Task: find which of 11 lanthanum-doped crystals that contain oxygen has a change in volume per atom of 1.61 %, within 0.20 %. Change in volume per atom calculated one candidate at a time with r2SCAN in the unnamed plane-wave code. From earlier calculations, distance to the site's neighbours is already available for each candidate:

```
candidate  crystal structure                      defect  mean distance to neighbours (Å)
Ca2NbBiO6               Amm2  La-doped, cell of 40 atoms                            2.372
BaZrO3                I4/mcm  La-doped, cell of 30 atoms                            2.337
SrSc2O4                 Cmcm  La-doped, cell of 42 atoms                            2.474
BaTe2O6                 Cmcm  La-doped, cell of 36 atoms                            2.824
SrO2                    Cmcm  La-doped, cell of 36 atoms                            2.483
Sr2NiTeO6               I4/m  La-doped, cell of 50 atoms                            2.623
LiNbO3                   R3c  La-doped, cell of 40 atoms                            2.347
YCuO2                   R-3m  La-doped, cell of 28 atoms                            2.420
ThSiO4              I4_1/amd  La-doped, cell of 48 atoms                            2.482
SrCu2O3                 Pmmn  La-doped, cell of 48 atoms                            2.559
MgZnO2                P4/mmm  La-doped, cell of 32 atoms                            2.345
```

Guide for the search: in earlier results for lanthanum-doped crystals that contain oxygen, change in volume per atom mostly falls as distance to the site's neighbours rises, a larger distance to the site's neighbours going with a smaller change in volume per atom. Start with La-doped BaZrO3: 3.94 %. Above target, so larger distance to the site's neighbours next: La-doped SrSc2O4, distance to the site's neighbours 2.474 Å, gives −0.04 %. Estimate by straight line: distance to the site's neighbours ≈ 2.417 Å. Next La-doped YCuO2 (2.420 Å): 2.47 %. Result of the search: none. The target was 1.61 %, and the results together with the guiding rule narrowed the distance to the site's neighbours of the wanted crystal to the range 2.420 Å to 2.474 Å. The untried candidates all lie outside it. Of the three runs made, the one for La-doped YCuO2 came nearest, with 2.47 %.